To find the pressure that brings the lattice parameter b of ZnSnO2 (Pm) to 3.279 Å, within a tolerance of 0.007 Å, a sequence of PBE+D3(BJ) calculations was run with GPAW. It should be kept in mind that the available settings are limited to 0, 2, 4 and 6 GPa.

The first run, at 0 GPa, gives 3.376 Å. The result so far was too high, and since pressure usually shortens the lattice parameters, the next run used 4 GPa, which gave 3.281 Å. The run at 4 GPa, giving 3.281 Å, satisfies the target, and the search ends after two runs.